Which of 11 crystals that contain germanium has a band gap of 2.50 eV, within 0.10 eV? We calculate the band gap one candidate at a time with r2SCAN+rVV10 in VASP 6.6.1. We relax the crystal structures with r2SCAN+D3(BJ) before these calculations. Below, we list the mean atomic mass of each candidate, available before the search.

| candidate | mean atomic mass (u) |
|---|---|
| In2Ge4O11 (P-1) | 40.95 |
| CuGeO3 (Pmma) | 36.83 |
| VGe2Sb (P3m1) | 79.49 |
| GeSeS (P2/m) | 61.22 |
| SiGeS4 (Pccm) | 38.16 |
| Ga2Ge4O11 (P-1) | 35.64 |
| TiGeTe6 (C2/m) | 110.76 |
| Si3GeO8 (I-42m) | 23.74 |
| Cu2GeSnO6 (Pmm2) | 41.44 |
| SiGeSb2Cl2 (Pmm2) | 69.19 |
| Al2GeTe4 (R-3m) | 91.00 |

Earlier results for crystals that contain germanium show that those with a higher mean atomic mass mostly have a smaller band gap, and this guides the choice. We start with GeSeS, which gives 0.16 eV. We are below the target and move to a lower mean atomic mass: Si3GeO8, at 23.74 u, yields 4.53 eV. The linear estimate through the last two points is a mean atomic mass of 41.15 u. The nearest candidate still open is In2Ge4O11, with 40.95 u. The result is 1.61 eV. A linear estimate from the last two results suggests a mean atomic mass of roughly 35.70 u. The closest remaining candidate is Ga2Ge4O11, with 35.64 u, whose calculation yielded 2.58 eV. With this result the crystal matches 2.50 eV, and the search stops after four runs.